**How the biaxial strain in the (001) plane controls the mean nearest-neighbour distance of Zr5TiN6 (Pmmm)**

We want to know the biaxial strain in the (001) plane for which the mean nearest-neighbour distance of Zr5TiN6 (Pmmm) comes to 2.232 Å within 0.002 Å. Calculations with r2SCAN, carried out in VASP, will tell us. The set of possible settings is fixed: runs can be made at -3, -2, -1 and 0 %, but not at any other value.

A first run at 0 % gives a value of 2.248 Å. Our current result is too high, and we know that stretching a crystal usually moves its atoms apart. This tells us which side of the range to search, and the next run, with -2 %, gives 2.219 Å. A straight line through the last two runs reaches the target at about -1.1 %. The nearest available setting is -1 %, and it gives 2.233 Å. That is close enough to the target of 2.232 Å, and the search stops after three runs.

The runs discussed so far are summarised below, in the sequence in which they were performed.

```
strain (%)	mean nearest-neighbour distance (Å)
0	2.248
-2	2.219
-1	2.233
```